**The pressure at which SrO (rock salt) attains a prescribed band gap**

We search for the pressure that gives SrO (rock salt) a band gap of 4.95 eV within 0.01 eV. The band gap is calculated with HSE06@PBE in GPAW 26.7.0. The crystal structures had been relaxed beforehand with a different method, PBEsol. Only the settings 0, 4, 8, 12 and 16 GPa are available for calculation.

The search starts at 0 GPa, which gives 5.02 eV. A value that is too high at the end of the range leaves only one direction open. This was the case for the first run. The next run used 8 GPa. The calculation gave 4.99 eV. A straight line through the last two runs reaches the target at about 18.7 GPa. The nearest available setting is 16 GPa, which gives 4.89 eV. A linear estimate from the last two runs places the target near 11.2 GPa. The run at 12 GPa, the nearest available setting, gives 4.95 eV. This is within the tolerance. The search is complete.